For ZrTi7N8 (P2/m) I look for the strain along [001] under uniaxial stress that brings the volume per atom to 10.064 Å³, give or take 0.008 Å³, using MACE-MPA-0 in MACE 0.3.16. My calculations are restricted to 0, +1.2, +2.4 and +3.6 %, so the answer has to come from those runs.

Run 1, at 0 %, gives 9.909 Å³. The value so far is too low. Since stretching a crystal usually gives it more volume, I moved to +2.4 %, which gives 10.014 Å³. The linear estimate from the last two runs is about +3.5 %. Nearest setting available: +3.6 %. Result: 10.067 Å³. That is within the tolerance, so I stop here after three runs.